# Search over strain along [100] under uniaxial stress for a target volume per atom in FeCo3Ni3Ru (P-4m2)

This section determines the strain along [100] under uniaxial stress required for FeCo3Ni3Ru (P-4m2) to reach a volume per atom of 11.423 Å³ within 0.006 Å³. All runs were performed in VASP at the PBE level. Calculations are available only at -2, -1, 0, +1 and +2 %.

Starting at -1 % gave 11.396 Å³. Because stretching a crystal usually gives it more volume, a result that is too low indicates on which side the next setting lies. 0 % was therefore run, giving 11.425 Å³. This is within the tolerance of the target, and the search was ended after two runs.